**The pressure that brings CdSnO2 (P4mm) to a chosen lattice parameter c**

The lattice parameter c of CdSnO2 (P4mm) should come to 4.230 Å, within 0.008 Å. The question is which pressure achieves this, and LDA calculations in the unnamed code settle it. Runs were possible at a fixed set of values, namely 0, 0.5, 1 and 2 GPa.

The search begins at 0 GPa, which gives 4.318 Å. The result is too high. Basic physics says that pressure usually shortens the lattice parameters. This makes 0.5 GPa the sensible next setting. It returns 4.271 Å. By a linear estimate, the target lies near 0.94 GPa. The next run uses the closest setting, 1 GPa. It returns 4.228 Å. The value falls within the tolerance. With three runs, the search is complete.